I looked for one of 11 crystals of space group P3m1 with a Debye temperature of 678 K within 20 K, calculating the candidates one by one with PBEsol in VASP 6.6.1. The table below gives the volume per atom for each candidate, taken from earlier calculations.

| candidate | volume per atom (Å³) |
|---|---|
| ZrNbCN | 11.51 |
| TiCrN | 10.60 |
| BeCd2Se3 | 24.30 |
| SrMg2AsP | 23.67 |
| Cd2HgTe2Se | 32.35 |
| TiWN | 11.94 |
| YAlO3 | 11.82 |
| Al2GaSb3 | 29.08 |
| TiMoN | 11.96 |
| AgPd2Sn2 | 19.08 |
| GaB2As3 | 16.42 |

I chose candidates with one trend in mind: in earlier results for crystals of space group P3m1, those with a larger volume per atom tend to have a lower Debye temperature.

1. I started with YAlO3, which came out at 401 K.
2. Too low, so I moved to a crystal with a smaller volume per atom, namely TiCrN (10.60 Å³), which gave 716 K.
3. With the result too high, I turned to ZrNbCN, which has a larger volume per atom (11.51 Å³), and obtained 677 K.

This crystal fits the target, so no further candidates needed checking.